Finding the biaxial strain in the (0001) plane at which TaWS4 (P-6m2) reaches a target mean nearest-neighbour distance

The question is which biaxial strain in the (0001) plane gives TaWS4 (P-6m2) a mean nearest-neighbour distance of 2.444 Å, with a tolerance of 0.001 Å. PBE+D3(BJ) calculations in GPAW settle it. The available settings are -1, -0.5, 0, +0.5 and +1 %. No other setting can be run.

Starting at 0 %, the result is 2.437 Å.

It is known that stretching a crystal usually moves its atoms apart. Because the current value is too low, the next run used +1 % and obtained 2.444 Å. That result is within the tolerance, and the search stops after two runs.